## Searching crystals that contain sulfur for a target band gap

One candidate at a time, HSE06@PBE calculations in GPAW give the band gap of 10 crystals that contain sulfur, until one reaches 2.10 eV within 0.05 eV. The structures used here had first been relaxed with r2SCAN+D3(BJ). The table below gives the known mean atomic mass of every candidate.

\begin{tabular}{lrr}
\hline
candidate & structure & mean atomic mass (u) \\
\hline
Al2SeS & R3m & 41.2 \\
Al7GaTe3Se3S2 & Pm & 58.9 \\
Ga4Tl4Se7S & P3m1 & 105.1 \\
GeSn2Se5S & Cm & 81.9 \\
W3MoTe2Se2S4 & Pm & 99.1 \\
S3Cl2 & P2\_1/c & 33.4 \\
GeSnSe2S2 & C2/m & 68.9 \\
ZrSnS4 & P-3m1 & 56.4 \\
SI & Aea2 & 79.5 \\
W4TeSe3S4 & Pm & 102.3 \\
\hline
\end{tabular}

For crystals that contain sulfur, previous calculations show a trend: as the mean atomic mass rises, the band gap mostly falls. A higher mean atomic mass therefore suggests a smaller band gap.

1. We begin with ZrSnS4. Its band gap comes out as 1.90 eV.
2. This is too low, so a crystal with a lower mean atomic mass is next: Al2SeS, with 41.2 u. It gives 2.07 eV.

This crystal is therefore the one sought, and the search ends after two runs.